**Finding the biaxial strain in its plane that sets the minimum direct gap of InSe (single layer)**

Which biaxial strain in its plane brings the minimum direct gap of InSe (single layer) to 1.465 eV within 0.040 eV? Runs with rSCAN in GPAW answer this. Geometries were taken from an earlier relaxation with PBE. Calculations exist for 0, +1.2, +2.4 and +4.8 % and for no other settings.

Starting at 0 % yields 1.877 eV. The first run used an end setting and gave a value that was too high. Only settings on one side remain. The next is +2.4 %, which gives 1.458 eV.

That matches 1.465 eV within the tolerance, and the search is done. An interpolation between runs puts exactly 1.465 eV at about +2.36 %.